An elastic constant C11 to order: picking from crystals of space group Pm-3m that contain oxygen

To find which of 8 crystals of space group Pm-3m that contain oxygen reaches an elastic constant C11 of 134 GPa, to within 8 GPa, the candidates go through PBE calculations in VASP one at a time.

Each candidate's mean nearest-neighbour distance has been calculated before. The values are as follows.

```
candidate  mean nearest-neighbour distance (Å)
Eu3GaO                                    2.68
Ba4Se3O                                   3.24
K8SeO3                                    2.93
NbO                                       2.13
TiO                                       2.04
Yb3SnO                                    2.57
Ca3SnO                                    2.63
Sr3SnO                                    2.80
```

Among crystals of space group Pm-3m that contain oxygen, a larger mean nearest-neighbour distance has mostly gone with a lower elastic constant C11 in earlier results, and the search uses this to pick candidates.

1. First up is Eu3GaO, which gives 83 GPa.
2. The result is too low. Aiming higher, we pick a candidate with a smaller mean nearest-neighbour distance, namely Yb3SnO with 2.57 Å, and obtain 130 GPa.

The value lies within the tolerance, which makes this crystal the answer to the search.